At which biaxial strain in the (001) plane does the density of Li4NbO4 (I4/m) reach 3.024 g/cm³, within 0.007 g/cm³? Calculations with PET-OMat-S in UPET answer this. The available settings are limited to 0, +1, +2 and +3 %.

A first calculation at 0 % yields 3.097 g/cm³. So far the value is too high. It is known that stretching a crystal usually lowers its density. This points to +2 % as the next setting. The result is 3.044 g/cm³. A linear estimate from the last two runs puts the target at about +2.8 %. The closest setting on offer is +3 %. It gives 3.007 g/cm³. No setting meets the target. The target 3.024 g/cm³ falls between the results for +2 % and +3 %, which are neighbours. Both miss the tolerance. The nearer one is +3 %, at 3.007 g/cm³. Linear interpolation gives about +2.5 %.